It was to be determined at which share of O replaced by N the gap between filled and empty levels of ScInSi2O7 (C2) comes to 0.77 eV within 0.02 eV. Calculations were performed with SIESTA at the vdW-DF level. The crystal structures had been relaxed beforehand with PBEsol. No runs can be carried out except at 0, 4.76, 7.14 and 14.29 %.

At 7.14 %, a value of 0.81 eV was obtained in the first run. The first value lies above the target. To establish which way to proceed, a second run was carried out at 4.76 %. The result was 0.87 eV. The last step went in the wrong direction. The next run was therefore made on the other side, at 14.29 %, and gave 0.77 eV. The tolerance is met, and the search is concluded with three runs in total.